Worked exercise: from a list of 15 crystals that contain silver, identify one with a maximum zone-centre phonon frequency without LO shift of 318.4 cm⁻¹, give or take 8.0 cm⁻¹. The calculations use PBEsol in the unnamed code and are done one by one.

The mean atomic mass of each candidate is already known and is given in the table below.

| candidate | structure | mean atomic mass (u) |
|---|---|---|
| GaAgSnS4 | I-4 | 61 |
| InAgAuSb | P3m1 | 135 |
| AgPbAs | P4_2/mmc | 130 |
| Al2Cu3Ag | P3m1 | 59 |
| Ag2RhIr | P3m1 | 128 |
| BaLiAgGeSe4 | I-4 | 80 |
| LiAl2AgTe4 | I-4 | 85 |
| AgAu3O2 | R-3m | 122 |
| Ta3AgPtW3 | Pmmm | 175 |
| TiCuAg2 | P3m1 | 82 |
| CuAgI2 | P3m1 | 106 |
| TaAlAgRu | I-4m2 | 104 |
| AgRu3 | P4/mmm | 103 |
| InAgAu2 | F-43m | 154 |
| TiAlNiAg | P4mm | 60 |

In earlier results for crystals that contain silver, those with a higher mean atomic mass have mostly had a lower maximum zone-centre phonon frequency without LO shift, so we choose candidates with this in mind.

For the first candidate, CuAgI2, we obtain a maximum zone-centre phonon frequency without LO shift of 144.4 cm⁻¹. Too low, so a lower mean atomic mass is wanted. We take Al2Cu3Ag (59 u), which yields 312.4 cm⁻¹. This is the crystal that meets the target of 318.4 cm⁻¹, and we stop after two runs.